**Identification of a crystal of prescribed minimum direct gap among crystals of space group P-42m**

Among 12 crystals of space group P-42m, a crystal with a minimum direct gap of 3.3 eV (tolerance 0.1 eV) is sought. Candidates are calculated one after the other with PBE using Quantum ESPRESSO. Each candidate is listed with its mean atomic mass, which is known beforehand.

```json
[
  {"candidate": "ZrTiGe2O8", "mean atomic mass (u)": 34},
  {"candidate": "Zn2CdHgTe4", "mean atomic mass (u)": 119},
  {"candidate": "ScAlGa2N4", "mean atomic mass (u)": 33},
  {"candidate": "Al6GaBN8", "mean atomic mass (u)": 22},
  {"candidate": "MgZn2CdO4", "mean atomic mass (u)": 41},
  {"candidate": "B4Sb2AsP", "mean atomic mass (u)": 49},
  {"candidate": "Al6GaBAs8", "mean atomic mass (u)": 53},
  {"candidate": "Al2GaInSb4", "mean atomic mass (u)": 91},
  {"candidate": "Mg3Cd3P4", "mean atomic mass (u)": 53},
  {"candidate": "YGa6InN8", "mean atomic mass (u)": 46},
  {"candidate": "Zr2HfTiO8", "mean atomic mass (u)": 45},
  {"candidate": "ScGa6InN8", "mean atomic mass (u)": 43}
]
```

The choice is guided by earlier results for crystals of space group P-42m, in which the minimum direct gap is mostly smaller where the mean atomic mass is higher.

A first calculation is made for B4Sb2AsP, giving 0.9 eV.

Since the result is too low, a lower mean atomic mass is required. The candidate Al6GaBN8 (22 u) gives 3.3 eV.

This crystal is accordingly taken as the one that was looked for, and no further crystals are examined.